### Tuning the maximum zone-centre phonon frequency without LO shift of ReW (Cmmm) by biaxial strain in the (100) plane

To find the biaxial strain in the (100) plane that brings the maximum zone-centre phonon frequency without LO shift of ReW (Cmmm) to 217.99 cm⁻¹ (within 0.70 cm⁻¹), a series of SevenNet-l3i5 calculations was run in SevenNet 0.13.0. Runs are available only at -2, -1, 0, +1 and +2 %.

The first run, at -2 %, gives 223.45 cm⁻¹.

Run one was made at the end of the range and returned too high a value. That leaves settings on one side only. 0 % comes next and gives 218.39 cm⁻¹. Result within tolerance: 0 %, giving 218.39 cm⁻¹. Runs made: two runs.